The aim is a transverse strain of −0.14 % for SiGe2SnO8 (Cmmm), with a tolerance of 0.02 %. The required strain along [010] under uniaxial stress is located by a series of r2SCAN calculations in VASP. The settings considered here are restricted to -1.6, -0.8, +0.8 and +1.6 %.

At −0.8 %, a value of 0.09 % is obtained. It is known that a crystal that is stretched in one direction usually shrinks across it. With the current value too high, the calculation was therefore repeated at +1.6 %, which yielded −0.15 %. With this value, the target of −0.14 % is met within the tolerance, so the search was ended after two runs. Exactly −0.14 % is estimated, by interpolation between the runs, to lie at about +1.500 %.